Task: find which of 12 films that contain arsenic has an ionisation energy of 4.819 eV, within 0.040 eV. The ionisation energy is calculated for one candidate at a time with r2SCAN in VASP 6.6.1.

The table lists the mean nearest-neighbour distance for each candidate, taken from earlier calculations.

\begin{tabular}{lrrr}
\hline
candidate & crystal structure & film & mean nearest-neighbour distance (Å) \\
\hline
In3SbAsP(100) & Imm2 & 8.7 Å & 2.621 \\
AlInAsP(11-20) & P3m1 & 6.2 Å & 2.407 \\
YAsO4(110) & I4\_1/amd & 7.5 Å & 1.796 \\
SrAl2GaAs(11-20) & P3m1 & 4.2 Å & 2.622 \\
GaIn4As5(100) & I-4 & 14.2 Å & 2.592 \\
CdSnAs2(110) & I-42d & 4.3 Å & 2.559 \\
Al2GaAsP2(11-20) & P3m1 & 7.8 Å & 2.347 \\
Al3As2P(100) & I-4m2 & 8.0 Å & 2.383 \\
Ga5As3P2(100) & Imm2 & 5.9 Å & 2.376 \\
Al4Sb2AsP(010) & Cm & 4.1 Å & 2.407 \\
In2AsP(001) & P2\_13 & 11.1 Å & 2.539 \\
Ga6SbAs5(10-10) & P31m & 6.1 Å & 2.445 \\
\hline
\end{tabular}

In earlier results on films that contain arsenic, mean nearest-neighbour distances and ionisation energies mostly move in opposite directions, a larger mean nearest-neighbour distance going with a lower ionisation energy. The search relies on this.

First, Ga5As3P2(100) is calculated. Its ionisation energy is 5.407 eV. Next, with a larger mean nearest-neighbour distance: In2AsP(001) (2.539 Å), giving 5.159 eV. Since the value is too high, the next candidate is SrAl2GaAs(11-20), whose mean nearest-neighbour distance is larger (2.622 Å). Result: 4.016 eV. Linear estimate: mean nearest-neighbour distance of about 2.564 Å. Nearest remaining candidate: CdSnAs2(110) (2.559 Å), giving 5.489 eV. The linear estimate from the last two results is a mean nearest-neighbour distance of about 2.588 Å. The closest candidate left is GaIn4As5(100), at 2.592 Å, which gives 4.796 eV. This crystal is the match, found after five runs.